**Screening crystals that contain zirconium for volume per atom**

The target is a volume per atom of 20.9 Å³, within 0.3 Å³, among 10 crystals that contain zirconium. Each candidate is calculated in turn with PET-OMAD-S, using UPET. Below, the candidates appear with their mean atomic mass, which is known in advance.

| candidate | structure | mean atomic mass (u) |
|---|---|---|
| ZrSiGeC | R3m | 51 |
| Zr2Ga | I4/mcm | 84 |
| ZrNbC | R3m | 65 |
| ZrTa4C5 | R-3m | 88 |
| Sr3ZrTi2O9 | P4/mmm | 40 |
| Zr2TiNbSi4 | Pmmm | 54 |
| ZrHfNi2Sn2 | P-4m2 | 104 |
| Zr5HfN6 | P-6m2 | 60 |
| ZrPdSn | half-Heusler | 105 |
| Zr2Ti2CN3 | R3m | 42 |

Among crystals that contain zirconium, a higher mean atomic mass has mostly gone with a larger volume per atom in earlier results, and the search uses this to choose.

The first candidate is Zr5HfN6, with a volume per atom of 11.7 Å³.

The value is below the target. A candidate with a higher mean atomic mass, ZrPdSn at 105 u, gives 20.9 Å³.

This crystal matches the target of 20.9 Å³ and is the one that was looked for. The search ends after two runs.